Which strain along [11-20] under uniaxial stress gives YB2 (P6/mmm) the phonon-limited resistivity at 300 K we want?

At which strain along [11-20] under uniaxial stress does the phonon-limited resistivity at 300 K of YB2 (P6/mmm) reach 14.25 μΩ cm, within 0.07 μΩ cm? I answer this with r2SCAN calculations in the unnamed code. For this exercise, runs are possible at -1, 0, +1 and +2 % only.

I begin with +2 %, which yields 15.72 μΩ cm. My first run already used a setting at one end of the range, and its value came out too high. That leaves only settings on one side, so I try +1 % next. It gives 15.08 μΩ cm.

A straight line through the last two runs reaches the target at about -0.3 %. The nearest setting available is 0 %, and it gives 14.63 μΩ cm. According to a linear estimate from the last two runs, about -0.8 % should hit the target. The nearest available choice is -1 %. It yields 14.29 μΩ cm. Close enough: the search finishes here, after four runs in total.